## A search among crystals that contain silicon for a given minimum direct gap

The following question is considered: which of 8 crystals that contain silicon has a minimum direct gap of 1.3 eV, within 0.1 eV? The minimum direct gap is obtained with PBEsol in GPAW 26.7.0, one candidate after another. The mean nearest-neighbour distance of each candidate is known from earlier calculations and is listed in the table below.

| candidate | structure | mean nearest-neighbour distance (Å) |
|---|---|---|
| Si5GeC6 | P31m | 1.895 |
| Zr2Si3C5 | P3m1 | 1.959 |
| BeSiN2 | I-42d | 1.757 |
| Si4SnC5 | I-4m2 | 1.926 |
| Zn4SiGeO8 | P3m1 | 1.822 |
| SiGeSn2O8 | R3m | 1.717 |
| HfSi3O8 | C2/m | 1.816 |
| ZrSiO4 | P-3m1 | 1.748 |

In earlier results for crystals that contain silicon, the minimum direct gap mostly falls as the mean nearest-neighbour distance rises, a larger mean nearest-neighbour distance going with a smaller minimum direct gap. This trend guides the selection.

As the first candidate, Zr2Si3C5 is taken. Its minimum direct gap comes out as 0.8 eV.

To raise the result, a crystal with a smaller mean nearest-neighbour distance is required, and Si5GeC6, with 1.895 Å, is selected. It gives 2.2 eV.

A linear estimate from the last two results puts the target at a mean nearest-neighbour distance of about 1.936 Å. The closest remaining candidate is Si4SnC5 (1.926 Å), for which 1.1 eV is obtained.

For a target of 1.3 eV, the results and the rule of the search point to a mean nearest-neighbour distance between 1.895 Å and 1.926 Å. None of the candidates not yet computed has a mean nearest-neighbour distance in this range, and the search was therefore concluded after three runs. The closest result was that of Si4SnC5, at 1.1 eV.